**Tuning the minimum direct gap of Ba2ZrSnO6 (P4/mmm) by strain along [110] under uniaxial stress**

Looking for the strain along [110] under uniaxial stress that gives Ba2ZrSnO6 (P4/mmm) a minimum direct gap of 3.640 eV (within 0.010 eV). Using PBE in CP2K 2026.2. Structures were relaxed beforehand with a different method, PBEsol. We can compute at -2, -1, 0, +1 and +2 % and at no other settings.

First calculation at +1 % gives 3.567 eV. Too low. One run does not show which way to go. Second run at +2 %: 3.499 eV. By a straight line through the last two points, the target lies at about −0.1 %. The run at 0 %, the closest setting available, gives 3.639 eV. That is within the tolerance. We stop here.